Search over pressure for a set volume per atom in WMo3N4 (P6_3mc)

This entry looks for the pressure at which WMo3N4 (P6_3mc) has a volume per atom of 9.957 Å³, within 0.010 Å³. The runs use r2SCAN+SOC in the unnamed code. The choice of setting is limited to 0, 2.5, 5 and 7.5 GPa.

At 0 GPa, the first result is 10.059 Å³.

So far the result is too high. Since pressure lowers the volume per atom, the search moves to 2.5 GPa. The value there is 9.989 Å³.

Not far enough yet. The next setting is 7.5 GPa, further in the same direction. It gives 9.856 Å³.

Between 2.5 GPa and 7.5 GPa the value crosses the target. 5 GPa is chosen from that interval. The result there is 9.921 Å³.

The target of 9.957 Å³ is bracketed by 2.5 GPa and 5 GPa. These are adjacent settings. Neither result lies within the tolerance. 2.5 GPa gives the closest value, 9.989 Å³. On a straight line between the two, the target is reached at about 3.7 GPa.

All runs described above are listed below in the order they were made.

| pressure (GPa) | volume per atom (Å³) |
|---|---|
| 0 | 10.059 |
| 2.5 | 9.989 |
| 7.5 | 9.856 |
| 5 | 9.921 |